Which strain along [0001] under uniaxial stress brings the uniaxial stress of Ti5Al2C3 (R-3m) to −1.2 GPa, give or take 0.3 GPa? The answer comes from PBE calculations in VASP 6.6.1. Results are available for -1, -0.5, +0.5 and +1 %, and nowhere in between.

First, at −1 %: −2.7 GPa. The value so far is too low. Since more stretching needs more tensile stress, the next run uses −0.5 %, which gives −1.3 GPa. This is within the tolerance, so the search ends here.